Which of the 11 crystals that contain titanium has a Young's modulus of 570 GPa? A result within 20 GPa is accepted, and the Young's modulus is obtained for each candidate separately from PBEsol calculations in VASP 6.6.1. The formation energy of each candidate is known from earlier calculations and is listed in the table below.

| candidate | structure | formation energy (eV/atom) |
|---|---|---|
| TiTaGe2 | Amm2 | −0.3613 |
| ThZrTiO6 | Cm | −3.5285 |
| Ti3Cu2Mo | P4/mmm | −0.0970 |
| TiNb2C3 | P-3m1 | −0.7542 |
| TiAl | P-3m1 | −0.1543 |
| Ti3Co4Pt | R-3m | −0.4898 |
| Lu3TiH8 | Pm-3m | −0.6868 |
| ZrTi2B6 | R-3m | −1.0671 |
| TiTaW2 | Pmmm | −0.0227 |
| HfTiSi | P-62m | −0.8114 |
| Ti2MoB6 | R-3m | −0.9049 |

For crystals that contain titanium, earlier results indicate that the Young's modulus is mostly lower where the formation energy is higher. This trend is used in choosing the next candidate.

1. The search is begun with Ti3Co4Pt, for which 183 GPa is obtained.
2. As the result is too low, ZrTi2B6 is taken next, its formation energy of −1.0671 eV/atom being lower. The calculation gives 571 GPa.

The crystal sought has thus been found, after two runs.